## A wanted band gap for Li3Sb (P6_3/mmc), reached by changing the biaxial strain in the (0001) plane

This search looks for the biaxial strain in the (0001) plane that gives Li3Sb (P6_3/mmc) a band gap of 1.13 eV, within 0.01 eV. All runs use G0W0@PBEsol in VASP. The crystal structures were relaxed beforehand with PBEsol. Calculations can be done for 0, +1.2, +2.4 and +3.6 % and for no other settings.

The first run is at 0 %. It gives 1.07 eV. An extreme setting was used for the first run. The value it gave was too low. The search can only move one way from there. +1.2 % came next. It gave 1.13 eV. The target was 1.13 eV. This result is within the tolerance. No further runs are needed.